Data on crystals of four elements: selection by effective hole mass

Among 12 crystals of four elements, a crystal with an effective hole mass of 0.317 mₑ, within 0.040 mₑ, is sought. Calculations with PBEsol in PySCF 2.15.1 are carried out for one candidate after another. All calculations were performed on structures previously relaxed with r2SCAN.

Listed below, for each candidate, is the minimum direct gap as obtained in earlier calculations.

| candidate | structure | minimum direct gap (eV) |
|---|---|---|
| CsCaIBr2 | P4/mmm | 4.242 |
| GaB2PN2 | P3m1 | 1.191 |
| SiGe4SnN8 | Pm | 2.031 |
| Sr2HfGeO6 | Fm-3m | 4.472 |
| InB2PN2 | P3m1 | 0.339 |
| ZnPbSeS | P3m1 | 1.055 |
| CsPbBrCl2 | P4/mmm | 1.457 |
| ZnCdSeS | P3m1 | 0.622 |
| CsPbI2Br | P4/mmm | 1.186 |
| Al2BAsP2 | I-4m2 | 0.733 |
| Sr2HfPbO6 | Fm-3m | 2.608 |
| CsGeI2Br | P4/mmm | 0.395 |

A trend known from earlier results for crystals of four elements was used: a larger minimum direct gap mostly goes with a larger effective hole mass.

First, ZnPbSeS is calculated, giving an effective hole mass of 0.596 mₑ.

The last value lies above the target. Moving to a smaller minimum direct gap, InB2PN2 (0.339 eV) is calculated, and 0.301 mₑ is obtained.

The target 0.317 mₑ is thereby met, so this crystal was taken as the one looked for.